Task: find the pressure at which the maximum zone-centre phonon frequency without LO shift of ZrSe2 (CdI2 type) reaches 258.06 cm⁻¹, within 1.00 cm⁻¹. Calculations use PBE+D3(BJ) in VASP 6.6.1. Calculations are restricted to the settings 0, 0.5, 1 and 2 GPa.

A first run at 0 GPa gives a value of 250.30 cm⁻¹.

Setting 0.5 GPa was chosen next. The first run, at the end of the available range, had given a value below the target, which leaves only settings on one side. The run with 0.5 GPa gives 253.00 cm⁻¹.

A straight line through the two latest points meets the target near 1.44 GPa, so 1 GPa is chosen. Result: 255.42 cm⁻¹.

By a linear estimate the target lies at about 1.55 GPa. The nearest setting, 2 GPa, is run next and gives 260.57 cm⁻¹.

The search stops here without a result inside the tolerance. The target, 258.06 cm⁻¹, falls between the values from the neighbouring settings 1 GPa and 2 GPa. Setting 2 GPa gives the closest value, 260.57 cm⁻¹. By linear interpolation, the target would be reached at about 1.51 GPa.